Which of 16 films with (101) faces has a density of states near the Fermi level of 0.889 states/eV per atom, within 0.040 states/eV per atom? I calculated the density of states near the Fermi level for one candidate at a time, using r2SCAN in the unnamed plane-wave code. Previous calculations provide the mean nearest-neighbour distance for all candidates, as follows:

```
candidate,crystal structure,film,mean nearest-neighbour distance (Å)
Zr2Al(101),I4/mcm,12.7 Å,2.82
TiCu(101),P4/nmm,16.6 Å,2.56
Th4ZnCu(101),–,"9 Å, Zn at the surface",2.98
Ni4Mo(101),I4/m,11.9 Å,2.44
Th4CuAg(101),–,"9 Å, Ag at the surface",2.96
W2B(101),I4/mcm,9.0 Å,2.32
TlNi2S2(101),I4/mmm,3.6 Å,2.32
ZnHgPd2(101),–,"9 Å, Hg at the surface",2.61
Hf13Ta2Si10(101),–,"8 Å, Ta at the surface",2.59
CoSn2(101),–,"8 Å, Sn at the surface",2.58
Th4ZnAg(101),–,"9 Å, Zn at the surface",3.05
Ta2Si(101),–,"10 Å, Si at the surface",2.57
CuO(101),P4_2/mmc,5.1 Å,1.84
Nb2Ni(101),I4/mcm,11.4 Å,2.53
Nb4Sn3(101),I4/mmm,3.5 Å,2.71
VO2(101),rutile,7.2 Å,1.75
```

For films with (101) faces, earlier results show a higher density of states near the Fermi level mostly in those with a larger mean nearest-neighbour distance. The search follows this.

The first candidate is TlNi2S2(101), with a density of states near the Fermi level of 0.609 states/eV per atom. The result is below the target, so I took ZnHgPd2(101), with a larger mean nearest-neighbour distance of 2.61 Å. It gives 0.275 states/eV per atom. Contrary to expectation from mean nearest-neighbour distance, the result for ZnHgPd2(101) lies further from the target. The search continues with another candidate. Since the value is too low, the next choice is Th4ZnAg(101), whose mean nearest-neighbour distance is larger at 3.05 Å. The result is 1.288 states/eV per atom. The last two results give a linear estimate of about 2.88 Å for the mean nearest-neighbour distance. Among the remaining candidates, Zr2Al(101) is nearest at 2.82 Å. It gives 1.038 states/eV per atom. A straight line through the last two results puts the target at a mean nearest-neighbour distance of about 2.68 Å. Of those left, Nb4Sn3(101) comes nearest (2.71 Å), and it gives 0.885 states/eV per atom. So this crystal is the one that was wanted, and no further candidates need to be checked.